There are 9 crystals that contain phosphorus to choose from. We want an elastic constant C44 of 92.58 GPa, with a tolerance of 1.00 GPa. Tblite 0.8.0 computes one candidate at a time with GFN1-xTB. The volumes per atom below are taken from earlier calculations, one per candidate.

```
candidate   structure  volume per atom (Å³)
GaInAsP          P3m1                  24.4
Al5GaP6          P31m                  21.6
Al2GaInP4         R3m                  22.7
Al4SbAsP2         R3m                  22.2
In6AsP5            R3                  26.9
Al3In2P5          R3m                  23.4
Al5AsP4           I-4                  21.4
In4AsP3          R-3m                  19.8
AlIn6As2P5        R3m                  25.9
```

Among crystals that contain phosphorus, a larger volume per atom mostly goes with a lower elastic constant C44. Earlier results show this. We use it to pick the next candidate. The search begins with Al2GaInP4. It gives 28.96 GPa. The value is too low. We choose Al5AsP4, whose volume per atom is smaller, at 21.4 Å³. It returns 48.72 GPa. The result lies below the target. So we move to a smaller volume per atom. In4AsP3, with 19.8 Å³, gives 93.01 GPa. This crystal meets the target of 92.58 GPa. The search stops here.